## What pressure gives NbAu2 (P6/mmm) the lattice parameter c we want?

The aim is to find the pressure that gives NbAu2 (P6/mmm) a lattice parameter c of 2.715 Å, within 0.002 Å. This is worked out with a series of calculations using optB86b-vdW in VASP. The choice is limited to the settings that can actually be calculated, namely 0, 4, 8 and 12 GPa.

A first calculation at 0 GPa yields 2.748 Å. Physics gives a clear hint here, since pressure usually shortens the lattice parameters. As the value so far is too high, the next step is 8 GPa, which yields 2.715 Å. That is close enough, and the search ends.